Screening of crystals that contain zirconium for a target shear modulus

Among 12 crystals that contain zirconium, a crystal with a shear modulus of 22.5 GPa, within 3.0 GPa, is sought. Candidates are calculated one after the other with SevenNet-0+D3(BJ) in SevenNet 0.13.0.

For each candidate, the formation energy has been determined in earlier calculations. These values are collected in the table below.

| candidate | structure | formation energy (eV/atom) |
|---|---|---|
| MgZrTa2O8 | Cm | -2.925 |
| Zr3PbO8 | Cmmm | -2.749 |
| La3YZr4O14 | R-3m | -3.545 |
| SrLa2ZrO6 | P2_1/c | -3.322 |
| ZrSnS4 | P2/m | -1.081 |
| MgZrTiO5 | Cmc2_1 | -3.127 |
| Y4Zr3HfO14 | R-3m | -3.548 |
| Zr2TiVS8 | P-3m1 | -1.345 |
| Sc4Zr2TiO12 | R-3 | -3.435 |
| Zr3HfS8 | I-42m | -1.548 |
| ZrPbI2O2 | P4mm | -1.920 |
| Ba4Zr2HfPbO12 | I4/mmm | -3.013 |

Earlier results for crystals that contain zirconium show that those with a higher formation energy mostly have a lower shear modulus. This trend is used to guide the choice of candidates. A first calculation was made for La3YZr4O14, giving 77.5 GPa. Since the result was too high, ZrPbI2O2 was chosen next for its higher formation energy of -1.920 eV/atom. A value of 21.5 GPa was obtained. This is the crystal that was looked for, and no further candidates are examined. In total, two runs were required.